Our aim is a lattice parameter a of 4.07 Å for Cd (fcc), within 0.01 Å. The setting to vary is the share of Cd replaced by Ag, and each run is a vdW-DF-C09 calculation in SIESTA. Runs can be done at 0, 12.5, 75 and 100 %, but not at any setting in between or beyond.

Our starting point is 0 %, which gives 4.36 Å. The first run used the setting at one end of the range, and its value came out too high. That leaves only settings on one side, so the next run uses 75 %. It gives 4.12 Å.

From a straight line through the two latest results, the target should be reached at about 91 %. Running at 100 %, the nearest option, gives 4.07 Å. That is close enough to the target of 4.07 Å, so the search ends after three runs.